Searching for a wanted volume per atom across crystals of three elements

The task is to pick, from 11 crystals of three elements, a crystal whose volume per atom is 25.308 Å³, give or take 0.600 Å³. Each candidate is calculated in turn with PET-MAD-S 1.6, using UPET. The following table gives the mean atomic mass of each candidate. These values are known before the search begins.

```
candidate,structure,mean atomic mass (u)
InBSb2,P-4m2,92
Be2TeSe,P-4m2,56
W5Si9Ge,Fmm2,83
Ti3SiO8,C222,25
Zn5Se4S,I-4m2,67
Si2GeC,P-4m2,35
NaLaS2,I4_1/amd,57
ScAuO2,P6_3/mmc,68
Al6CuPt2,P-3m1,68
LiBO2,P2_1/c,12
CsK3Se6,Cm,72
```

Earlier calculations on crystals of three elements show a trend that guides our choice: crystals of this kind with a higher mean atomic mass mostly have a larger volume per atom.

1. Our first choice is Si2GeC, and the calculation gives 14.948 Å³.
2. Too low, so next comes ScAuO2 with a higher mean atomic mass of 68 u, giving 13.863 Å³.
3. With ScAuO2, the value went the wrong way, even though the rule of thumb suggested otherwise. This shows that the mean atomic mass alone does not decide the result. The search goes on. Since the value is too low, a crystal with a higher mean atomic mass is chosen next. This is W5Si9Ge, with 83 u, and it gives 13.505 Å³.
4. This is further from the target than before, which the rule of thumb did not predict for W5Si9Ge. Clearly, other things besides the mean atomic mass play a part. We keep searching. Since the value is too low, a crystal with a higher mean atomic mass is chosen next. This is InBSb2, with 92 u, and it gives 25.552 Å³.

That is within the tolerance, which means we have found the crystal we wanted.